Which of 11 films that contain oxygen reaches a work function of 5.089 eV, within 0.200 eV? r2SCAN calculations in the unnamed code test one candidate at a time. Each candidate's mean nearest-neighbour distance, taken from earlier calculations:

```
candidate         crystal structure                    film  mean nearest-neighbour distance (Å)
ZnCdO2(010)                  Pmn2_1                  18.3 Å                                1.992
NiAsO4(100)                  I4_1md                   9.3 Å                                1.805
ZrTi2N2O(110)                  I4mm                  10.9 Å                                2.103
ZrO(10-10)                    P-62m                  16.7 Å                                2.183
Ba4Sr8As6O3(100)                  –  7 Å, Ba at the surface                                2.749
TiWO4(010)                     Cmmm                   6.9 Å                                1.922
Y2BiO2(100)                  I4/mmm                   5.8 Å                                2.345
Sc6In2O(111)                  Fm-3m                  10.3 Å                                2.431
LiTiO2(100)                I4_1/amd                   8.1 Å                                1.977
CaRu2O6(11-20)                P-31m                   7.8 Å                                1.902
RuO3(11-20)                  P6_322                   4.7 Å                                1.748
```

Earlier results for films that contain oxygen show that a larger mean nearest-neighbour distance mostly goes with a smaller work function, which guides the choice.

RuO3(11-20) comes first. Its work function is 6.677 eV. The result is too high. Next comes LiTiO2(100), whose mean nearest-neighbour distance is larger (1.977 Å). It gives 1.892 eV. Linear estimate: a mean nearest-neighbour distance of about 1.824 Å. Nearest remaining candidate NiAsO4(100) (1.805 Å), result 7.503 eV. A straight line through the two latest results reaches the target at a mean nearest-neighbour distance of about 1.879 Å. Next is CaRu2O6(11-20), the closest left at 1.902 Å, giving 5.144 eV. With this result the search has found its crystal, after four runs.